**Picking out one of the crystals of space group P-43m with a given minimum optical phonon frequency**

The task is to find, among 11 crystals of space group P-43m, a crystal with a minimum optical phonon frequency of 75.43 cm⁻¹, to within 10.00 cm⁻¹, calculating one candidate at a time with LDA in CP2K.

To start with, this is the bulk modulus of each candidate from earlier calculations:

| candidate | bulk modulus (GPa) |
|---|---|
| SnC7 | 303 |
| Ge7C | 89 |
| TiAl3N4 | 201 |
| Al4P3N | 106 |
| Cd3HgSe4 | 56 |
| InB3P4 | 129 |
| B4AsN3 | 278 |
| SiGe7 | 76 |
| Al4As3P | 78 |
| In3BN4 | 182 |
| Al4PN3 | 157 |

Earlier results for crystals of space group P-43m show that a higher bulk modulus mostly goes with a higher minimum optical phonon frequency, and we use that to pick the next candidate.

First up is B4AsN3, which gives 379.44 cm⁻¹. We're above the target, so we pick Cd3HgSe4, whose bulk modulus of 56 GPa is lower. That gives 27.94 cm⁻¹. Following a straight line through the last two results lands at a bulk modulus near 86 GPa. Ge7C, at 89 GPa, is the nearest remaining match, and it gives 88.87 cm⁻¹. Drawing a straight line through the last two points, the target should sit near a bulk modulus of 82 GPa. The closest remaining candidate is Al4As3P, at 78 GPa, which gives 98.65 cm⁻¹. The result for Al4As3P moved away from the target, against the rule of thumb, so the bulk modulus isn't the whole story. Still, the search goes on. We're above the target, so we pick SiGe7, whose bulk modulus of 76 GPa is lower. That gives 77.88 cm⁻¹. That matches the target of 75.43 cm⁻¹, so this is the crystal the search was after.